For TiWO5 (Pmn2_1), the strain normal to the plane is to be brought to 1.12 %, within 0.10 %, by choice of biaxial strain in the (001) plane. Each run is a calculation with PET-OMat-S in UPET. Only the following settings are available for calculation: -1.6, -0.8, +0.8 and +1.6 %.

A first calculation at +1.6 % returns −1.16 %.
With the value too low, the next setting is chosen on the side indicated by physics: a crystal that is stretched in a plane usually gets thinner across it. This gives +0.8 %, with the result −0.58 %.
A line through the last two points meets the target at about −1.54 %. The run at −1.6 %, the nearest setting, yields 1.09 %.
The deviation from the target 1.12 % is within the tolerance. The search ends here.